Screening of crystals of the WC type by maximum zone-centre phonon frequency without LO shift

Which of 10 crystals of the WC type has a maximum zone-centre phonon frequency without LO shift of 422.21 cm⁻¹, within 10.00 cm⁻¹? The maximum zone-centre phonon frequency without LO shift is calculated with PET-MAD-S 1.6 in UPET, one candidate at a time.

Candidates and their mean atomic masses, known in advance:

```
candidate  mean atomic mass (u)
MoP                       63.46
CdPb                     159.81
LiAl                      16.96
SrLa                     113.27
AuRu                     149.02
WP                       107.41
ZnPb                     136.29
AlCu                      45.26
CuRu                      82.31
AlIn                      70.90
```

For crystals of the WC type, a higher mean atomic mass has mostly been found together with a lower maximum zone-centre phonon frequency without LO shift in earlier results. The next candidate was selected on this basis.

For CdPb, taken first, the maximum zone-centre phonon frequency without LO shift is found to be 92.73 cm⁻¹. The value falls short of the target. A lower mean atomic mass is chosen, that of LiAl (16.96 u), giving 421.99 cm⁻¹. The crystal sought is therefore this one. No further candidates were examined.